# Co5Ir3 (Fmm2): finding the biaxial strain in the (100) plane that gives a chosen mean nearest-neighbour distance

At what biaxial strain in the (100) plane does the mean nearest-neighbour distance of Co5Ir3 (Fmm2) reach 2.5204 Å, within 0.0030 Å? Calculations with PBEsol in VASP answer this question. The settings open to calculation are -3.6, -2.4, -1.2 and 0 %.

At -2.4 %, the calculation yields 2.4762 Å.

The value so far is too low. It is known that stretching a crystal usually moves its atoms apart. The next setting is therefore 0 %, on the side this points to. It gives 2.5184 Å. The result falls within the tolerance around the target. The search is complete after two runs.